Using LDA in SIESTA, we search for the biaxial strain in the (0001) plane that gives ZrCo6Ge6 (P6/mmm) a volume per atom of 12.84 Å³, within 0.04 Å³. The settings available for the runs were -1.5, 0, +1.5 and +3 %, and no others.

We start at +3 %, which gives 13.12 Å³. The value so far is too high. Since stretching a crystal usually gives it more volume, the next setting should lie on the side that corrects this, so we try +1.5 %, which gives 12.85 Å³. Since the result now agrees with the target within the tolerance, no further runs are needed.